The aim is to find the share of Li replaced by Na that brings the band gap of Li3BrCl2 (Immm) to 6.318 eV, within 0.070 eV. Each run is an HSE06@PBE calculation in GPAW 26.7.0. The crystal structures had been relaxed with PBEsol before these calculations. For reference, the available settings are 0, 16.7, 50, 83.3 and 100 %, and no others.

The first run, at 83.3 %, gives 5.797 eV.
The first value falls short of the target. A second run at 50 % shows the direction of change and gives 6.107 eV.
From the last two runs, a linear estimate gives roughly 27 %. The next run is at 16.7 %, the nearest available setting, with a result of 6.460 eV.
Between 16.7 % and 50 %, two adjacent settings, the result passes the target of 6.318 eV without landing within the tolerance. The nearer one is 16.7 %, which gives 6.460 eV. A linear estimate places the target at about 30 %.